Finding the thickness of a hydrogen-capped film with (10-11) faces that gives C (R-3) a desired minimum direct gap

To find out which thickness of a hydrogen-capped film with (10-11) faces gives C (R-3) a minimum direct gap of 4.89 eV, within 0.01 eV, we carry out a series of PBE calculations in SIESTA 5.4.2. The crystal structures had been relaxed beforehand with r2SCAN. Calculations are available only at the following settings: 3.9, 7.1, 10.2 and 13.4 Å.

Starting at 13.4 Å, the result is 4.70 eV. The opening run was placed at the edge of the range of settings. Its result fell short of the target, which leaves only the settings on one side to explore. Moving to 10.2 Å gives 4.79 eV. That moved in the right direction without reaching the target. A run further on, at 3.9 Å, gives 4.98 eV. The target lies between the results at 3.9 Å and 10.2 Å, so we try 7.1 Å, which lies between them. It gives 4.89 eV. This is within the tolerance, so the search ends here after four runs.